**Choosing the biaxial strain in its plane for a wanted electron affinity of AlCl3 (single layer)**

The electron affinity of AlCl3 (single layer) should come to 1.88 eV, within 0.01 eV. Runs with r2SCAN in VASP 6.6.1 search for the biaxial strain in its plane that gives it. Runs are possible only at -1, 0, +1 and +2 %.

At +1 %, the first run gives 1.98 eV. Too high. One run gives no direction, so the second is at +2 %, giving 2.04 eV. From the last two runs, a straight line points to about -0.7 %. Running at the nearest setting, -1 %, gives 1.88 eV. That is close enough to the target of 1.88 eV, and the search stops after three runs.